Thickness of a film with (001) faces as a control on the mean nearest-neighbour distance of LiGaO2 (I4_1/amd)

We ask at which thickness of a film with (001) faces the mean nearest-neighbour distance of LiGaO2 (I4_1/amd) reaches 1.9855 Å, within 0.0004 Å, and answer this with PBEsol calculations in SIESTA. Calculations are available only at the following settings: 4.3, 6.4, 8.5 and 10.7 Å.

We begin at 6.4 Å, where the calculation yields 1.9909 Å. As the result is too high and the direction of change is not yet known, a second calculation at 8.5 Å follows, giving 1.9854 Å. This meets the target of 1.9855 Å within the tolerance, which concludes the search after two runs.